## Matching a required band gap within a set of crystals that contain lead

Our goal is a crystal with a band gap of 1.079 eV, allowing 0.100 eV either way. There are 12 crystals that contain lead to choose from, and each calculation, done with LDA in VASP 6.6.1, covers one of them. A relaxation with r2SCAN provided the crystal structures for these calculations.

For every candidate the mean atomic mass is already known. Here it is:

```
candidate           mean atomic mass (u)
CdSiPb (P6_3/mmc)                  115.9
NaSiPb (P6_3/mmc)                   86.1
Ba2HfPbO6 (P4/mmm)                  75.6
PbCl2 (Pnma)                        92.7
ScAlSnPbO6 (R3)                     49.4
V3Pb (P6_3/mmc)                     90.0
Ba2CaPb3O9 (P-3m1)                  72.0
ZnPbF4 (Cmc2_1)                     58.1
ZrAl2PbO6 (P4/mmm)                  44.8
Sc2SnPbO6 (R3)                      51.2
Mg2PbS3 (P-3m1)                     58.7
Li2PbF6 (P321)                      37.2
```

For crystals that contain lead, earlier results show the mean atomic mass and the band gap mostly moving in opposite directions, so a higher mean atomic mass suggests a smaller band gap. That guides our choice.

As a first try we take ScAlSnPbO6. The calculated band gap is 2.250 eV. That's above the target. Next is Ba2CaPb3O9, whose mean atomic mass is higher at 72.0 u, and it gives 0.000 eV. Using a linear estimate through the last two points, we aim for a mean atomic mass of about 61.2 u. That leads us to Mg2PbS3, with 58.7 u, and the result is 1.124 eV. That matches the target of 1.079 eV, so the search ends with this crystal.